## A worked example: screening point defects in crystals that contain scandium by defect formation energy

Among 9 point defects in crystals that contain scandium, we look for one whose defect formation energy comes to 4.073 eV, allowing 0.200 eV either way. We calculate the defect formation energy with PET-OMat-S in UPET, one crystal at a time.

The following table gives one value per candidate: its outward shift of the neighbours, as found in earlier calculations.

```json
[
  {"candidate": "Sc3InN4", "crystal structure": "Pmmm", "defect": "N vacancy (site 1 of 3), cell of 31 atoms", "mean outward shift of neighbours (Å)": 0.1},
  {"candidate": "Y2Sc3InN6", "crystal structure": "Cm", "defect": "Y vacancy (site 1 of 2), cell of 23 atoms", "mean outward shift of neighbours (Å)": 0.1},
  {"candidate": "ScRuB", "crystal structure": "P-62m", "defect": "B vacancy (9-fold site), cell of 26 atoms", "mean outward shift of neighbours (Å)": 0.0},
  {"candidate": "ScGa3O6", "crystal structure": "R3", "defect": "Ga vacancy (site 3 of 3), cell of 39 atoms", "mean outward shift of neighbours (Å)": 0.2},
  {"candidate": "Y2Sc2InN5", "crystal structure": "C2/m", "defect": "N vacancy (next to 2 Sc and 4 Y), cell of 29 atoms", "mean outward shift of neighbours (Å)": 0.1},
  {"candidate": "ScAl2GaN4", "crystal structure": "Pm", "defect": "N vacancy (next to 3 Al and 1 Ga), cell of 31 atoms", "mean outward shift of neighbours (Å)": 0.0},
  {"candidate": "ScAuGe", "crystal structure": "P6_3mc", "defect": "Au-on-Sc antisite, cell of 36 atoms", "mean outward shift of neighbours (Å)": 0.0},
  {"candidate": "ScIn3O6", "crystal structure": "R3", "defect": "In vacancy (site 1 of 3), cell of 29 atoms", "mean outward shift of neighbours (Å)": 0.2},
  {"candidate": "Sc2AlN3", "crystal structure": "P-3m1", "defect": "Sc vacancy (site 1 of 3), cell of 47 atoms", "mean outward shift of neighbours (Å)": 0.1}
]
```

When we choose among the candidates, a pattern from earlier results helps. In point defects in crystals that contain scandium, those with a larger outward shift of the neighbours mostly also have a higher defect formation energy. To begin, we calculate the Y vacancy in Y2Sc3InN6 and obtain a defect formation energy of 8.323 eV. The result is above the target. Moving to a smaller outward shift of the neighbours leads to the N vacancy in ScAl2GaN4, whose outward shift of the neighbours is 0.0 Å. The calculation gives 3.905 eV. Because this result is within the tolerance, this crystal is the one we were looking for.